Here we search for the biaxial strain in its plane that brings the mean nearest-neighbour distance of W2MoTe2Se3S (single layer) to 2.5226 Å, to within 0.0020 Å. Each trial is a calculation with Stillinger-Weber in LAMMPS 22 Jul 2025. Only -1.5, -0.75, 0, +0.75 and +1.5 % are available as settings for the runs, and any answer must be chosen from among them.

We begin with a first run at 0 %, which gives 2.5275 Å. Since the result so far is too high and since stretching a crystal usually moves its atoms apart, the sensible next step is -1.5 %. Running it gives 2.5062 Å. Since the results at -1.5 % and 0 % fall on either side of the target, we try -0.75 %, a setting between the two, and get 2.5169 Å. The target 2.5226 Å lies between the results for -0.75 % and 0 %, which are neighbouring settings, yet neither result falls within the tolerance. The closer of the two is 0 %, with 2.5275 Å. A straight line between the two results would reach the target at about -0.35 %.